Candidates: 14 crystals of space group P2/m. Wanted: a volume per atom of 15.1 Å³, allowing 0.6 Å³. Each is calculated in turn with r2SCAN+D3(BJ) in the unnamed code.

Known mean atomic mass for all candidates:

<table>
<tr><th>candidate</th><th>mean atomic mass (u)</th></tr>
<tr><td>TiNb2Re</td><td>104.97</td></tr>
<tr><td>ZrPtSe4</td><td>100.36</td></tr>
<tr><td>Sb4Te4SeS</td><td>110.85</td></tr>
<tr><td>HfTiSe2S2</td><td>74.74</td></tr>
<tr><td>SiSeS</td><td>46.37</td></tr>
<tr><td>HfPtTe2Se2</td><td>131.12</td></tr>
<tr><td>Sc4S3O3</td><td>32.40</td></tr>
<tr><td>NbSnS4</td><td>56.64</td></tr>
<tr><td>PtSnS4</td><td>73.67</td></tr>
<tr><td>CaCuAuSn2</td><td>107.60</td></tr>
<tr><td>HfSeS</td><td>96.51</td></tr>
<tr><td>BiSbTe3</td><td>142.71</td></tr>
<tr><td>ZrHf2TiS8</td><td>62.71</td></tr>
<tr><td>YSc2InN4</td><td>43.71</td></tr>
</table>

Past results for crystals of space group P2/m: where the mean atomic mass is higher, the volume per atom is mostly larger too. Choosing candidates on that basis.

The first crystal calculated is NbSnS4, giving 21.8 Å³.

Result above target. Next candidate Sc4S3O3, whose mean atomic mass of 32.40 u is lower. It gives 15.5 Å³.

Match found: this is the crystal that was looked for. Search closed.